# Pressure and the minimum direct gap of AlInCdTe4 (I-4)

This section determines the pressure at which AlInCdTe4 (I-4) has a minimum direct gap of 1.56 eV, within 0.01 eV, using r2SCAN in GPAW 26.7.0. With PBEsol, the crystal structures had been relaxed prior to the calculations reported here. For this search, the permitted settings are 0, 1, 2 and 3 GPa and no others.

Starting at 0 GPa, the calculation yields 1.66 eV. A value that is too high, from a first run at an extreme setting, leaves settings on one side only. Next in line was 2 GPa, which gave 1.47 eV.

A straight line through the last two runs reaches the target at about 1.1 GPa. The nearest available setting is 1 GPa, which gives 1.56 eV. This meets the target: at 1 GPa, the value is 1.56 eV, after three runs in total.